The search looks among 15 crystals of four elements for one with a volume per atom of 11.1 Å³ ± 0.7 Å³. Candidates are calculated one by one with PBE in the unnamed plane-wave code. Known values of mean atomic mass for all candidates:

| candidate | mean atomic mass (u) |
|---|---|
| ZrIr6Si3Ge3 (P-6m2) | 119 |
| La2ZnNiSb4 (P-4m2) | 111 |
| Sc2Al2InN5 (Cm) | 33 |
| Sr2MgReO6 (Fm-3m) | 48 |
| LaGdPt2Bi2 (P-4m2) | 184 |
| CsAlBrF2 (Imm2) | 56 |
| Sr2SnPbO6 (P4/mmm) | 60 |
| BaSrPt2Sb6 (Amm2) | 135 |
| Ti2NbMo3N6 (P3m1) | 47 |
| Ba3Nb2SnO9 (Cmmm) | 57 |
| AlGaIn2N4 (I-4) | 48 |
| Ba3Zr2HfO9 (P4/mmm) | 61 |
| GaB2Sb2As (P3m1) | 68 |
| CaTiSeO2 (P3m1) | 40 |
| Mn2Co4HgGe (R-3m) | 77 |

Earlier results show a trend for crystals of four elements. Those whose mean atomic mass is higher mostly have a larger volume per atom, and this guides the selection. The first candidate is La2ZnNiSb4, with a volume per atom of 25.3 Å³. The result exceeds the target. Moving to a lower mean atomic mass, we take Sc2Al2InN5 (33 u), which gives 10.7 Å³. The search therefore ends: this is the crystal sought.